# Finding the strain along [010] under uniaxial stress at which Sn2SeS (Pmm2) reaches a wanted volume per atom

I want the strain along [010] under uniaxial stress at which Sn2SeS (Pmm2) has a volume per atom of 25.151 Å³, to within 0.020 Å³. To find it, I run PBEsol calculations in VASP. Only the following settings can be computed: -1.5, -1, -0.5 and 0 %.

Starting at 0 %, I get 25.250 Å³. -1 % is the next setting I try, because the value is too high and stretching a crystal usually gives it more volume. It yields 25.038 Å³. The straight line through the last two runs crosses the target at about -0.47 %. I therefore calculate at -0.5 %, the nearest setting, which yields 25.144 Å³. With this I have met the target of 25.151 Å³ after three runs.

I collect all of these runs in the following table, in the order in which I made them.

| strain (%) | volume per atom (Å³) |
|---|---|
| 0 | 25.250 |
| -1 | 25.038 |
| -0.5 | 25.144 |